The search covers 13 crystals of space group P3m1, with the goal of a transverse speed of sound of 2.1 km/s within 0.1 km/s. One candidate at a time is calculated with MACE-MPA-0, run in MACE.

For all candidates, the mean atomic mass is known in advance, as shown below.

| candidate | mean atomic mass (u) |
|---|---|
| NiPtSi | 93.95 |
| Si3Ge2SnC2 | 46.53 |
| Mg6TeS5 | 36.14 |
| Fe2NiIr | 90.65 |
| Fe2NiCu | 58.48 |
| V3CrMoN5 | 37.08 |
| AlGa5BiAs5 | 79.93 |
| SrHfCO | 73.53 |
| ZrNb2VN4 | 48.00 |
| GaIn3As2N2 | 74.01 |
| ZrHf2TaN4 | 85.65 |
| ZnBeS2 | 34.63 |
| NbAlCO | 36.97 |

The search is guided by a trend seen in earlier results for crystals of space group P3m1, where a higher mean atomic mass mostly comes with a lower transverse speed of sound. We begin with V3CrMoN5, for which the calculation gives 4.2 km/s. To bring the value down toward the target, we move to a higher mean atomic mass with NiPtSi, whose mean atomic mass is 93.95 u. Its result is 2.0 km/s. That value is close enough to the target of 2.1 km/s, so this crystal is the one sought.